Tuning the mean nearest-neighbour distance of MnFePdPt (Pmmm) by pressure

We search for the pressure that brings the mean nearest-neighbour distance of MnFePdPt (Pmmm) to 2.6198 Å ± 0.0020 Å, using SevenNet-0 in SevenNet. No settings other than 0, 2.5, 5 and 10 GPa can be run.

The search begins at 0 GPa, with a result of 2.6613 Å. The value so far is too high. Since pressure usually brings the atoms closer together, the next run uses 2.5 GPa, which gives 2.6416 Å. A linear estimate from the last two points gives about 5.3 GPa. The closest setting available, 5 GPa, gives 2.6318 Å. A straight line through the last two results puts the target near 8.1 GPa. We run the nearest available setting, 10 GPa, and get 2.6189 Å. The tolerance is met, and the search concludes.

The table gives every run in the order of execution.

```
pressure (GPa),mean nearest-neighbour distance (Å)
0,2.6613
2.5,2.6416
5,2.6318
10,2.6189
```